At which biaxial strain in the (001) plane does the mean nearest-neighbour distance of Lu2CdS4 (spinel) come to 2.597 Å, within 0.001 Å? Calculations with r2SCAN in VASP 6.6.1 are used to answer this. The available settings were limited to -1.6, -0.8, 0, +0.8 and +1.6 %.

A first run is made at -0.8 % and gives 2.585 Å. The value so far is too low. Since stretching a crystal usually moves its atoms apart, the next setting is 0 %, which gives 2.591 Å. A straight line through the last two runs reaches the target at about +0.80 %. The nearest available setting is +0.8 %, which gives 2.595 Å. Further along in the same direction, the run at +1.6 % gives 2.600 Å. The search ends without a match. Settings +0.8 % and +1.6 % are neighbours and their results bracket 2.597 Å, yet both fall outside the tolerance. Of the two, +0.8 % comes closest at 2.595 Å. Linear interpolation puts the target at about +1.12 %.